Controlling the volume per atom of GaAgRe2 (P4/mmm) through the pressure

A search was made for the pressure at which the volume per atom of GaAgRe2 (P4/mmm) equals 14.946 Å³ to within 0.020 Å³, using r2SCAN as implemented in VASP. Only the settings 0, 2, 4 and 8 GPa can be examined, as the runs are restricted to these values.

A first run at 2 GPa produces 14.811 Å³.

Because pressure lowers the volume per atom, a result that is too low points to the side of the range where 0 GPa lies, and the run at that setting gave 14.943 Å³. This lies within the tolerance, and the search ended there.